Which thickness of a film with (111) faces gives K2S (antifluorite) an electron affinity of 1.141 eV, within 0.009 eV? We find out by calculation with LAK in VASP. Structure relaxation was done separately, with r2SCAN. Runs are available only at 4.3, 8.6, 12.9 and 17.2 Å.

First run: at 8.6 Å, the result is 1.030 eV. This value is too low. One run does not show which way to go. So a second run is made at 12.9 Å, and it gives 0.990 eV. The value moved away from the target. We switch to the other side, at 4.3 Å, which gives 1.140 eV. The result is close enough to 1.141 eV. The search is complete after three runs.